The minimum direct gap of MgGa2GeN4 (I-4) is to be brought to 1.929 eV (tolerance 0.005 eV) by varying the biaxial strain in the (001) plane. Each run uses PBE in VASP 6.6.1. Before these calculations, each structure was relaxed with PBEsol. Only the following settings are open for runs: -0.75, 0, +0.75 and +1.5 %.

At 0 % the first run gives 2.003 eV.

Above target. To find the direction, a second run at -0.75 %: 2.037 eV.

The last two runs, joined by a straight line, put the target near +1.63 %. At +1.5 %, the nearest setting, the result is 1.931 eV.

That meets the target 1.929 eV within tolerance. Search stopped after three runs.